**Selection from crystals that contain tin for a given formation energy**

Search among 9 crystals that contain tin for a formation energy of −2.09 eV/atom within 0.08 eV/atom, calculating one candidate at a time with r2SCAN+rVV10 in the unnamed code. Earlier calculations give the volume per atom of each candidate:

```
candidate,structure,volume per atom (Å³)
SiSn2PbO8,P2,11.059
Si3Sn2Pb2C3,R3m,18.307
GeSnTe2,P4mm,30.530
CuSn3O4,Pmm2,16.795
SiGeSn2O8,Immm,10.205
Hf3SnSe8,P-3m1,25.668
PtSnSe4,Imma,24.912
In2CdSnO4,P-3m1,16.754
CuPd2Sn,Pmmm,15.191
```

For crystals that contain tin, earlier results link a larger volume per atom mostly to a higher formation energy, which guides the next choice. Beginning with Hf3SnSe8, the result is −1.23 eV/atom. This is too high, so a crystal with a smaller volume per atom is taken next: Si3Sn2Pb2C3, whose volume per atom is 18.307 Å³. It gives 0.34 eV/atom. The result for Si3Sn2Pb2C3 goes the wrong way. Volume per atom does not decide everything. Search goes on. To bring the result down, SiGeSn2O8 was tried, having a smaller volume per atom of 10.205 Å³. It gives −2.10 eV/atom. It is within tolerance, so this is the crystal sought.